Search over pressure for a chosen lattice parameter b of ZnSnO2 (Pm)

This section searches for the pressure at which ZnSnO2 (Pm) has a lattice parameter b of 3.26 Å, within 0.01 Å. The runs use PBE+D3(BJ) in VASP 6.6.1. At present, the runs are limited to 0, 2, 4 and 6 GPa.

A first calculation at 0 GPa yields 3.40 Å.
So far the result is too high, and pressure usually shortens the lattice parameters. This points to 2 GPa as the next setting. It gives 3.34 Å.
Following a straight line through the last two points, the target should be reached near 4.7 GPa. At 4 GPa, the closest available setting, the result is 3.30 Å.
By a linear estimate from the last two runs, the target lies at about 6.0 GPa. Running at 6 GPa, the nearest available setting, gives 3.26 Å.
Since this lies within the tolerance of the target, no further runs are needed.